At what biaxial strain in the (0001) plane is the band gap of Ga2TeSe (P6_3mc) equal to 0.42 eV, within 0.01 eV? rev-vdW-DF2 calculations in VASP give the answer. Runs are possible only at the following settings: -1.6, -0.8, 0, +0.8 and +1.6 %.

Starting at 0 % gives 0.32 eV. The result is too low, and a single run cannot tell which way to move. At +0.8 % it is 0.27 eV. A straight line through the last two runs reaches the target at about −1.60 %. The nearest available setting is −1.6 %, which gives 0.52 eV. By a straight line through the last two points, the target lies at about −0.64 %. −0.8 % is the nearest setting and gives 0.42 eV. That result is close enough to 0.42 eV. The search stops after four runs.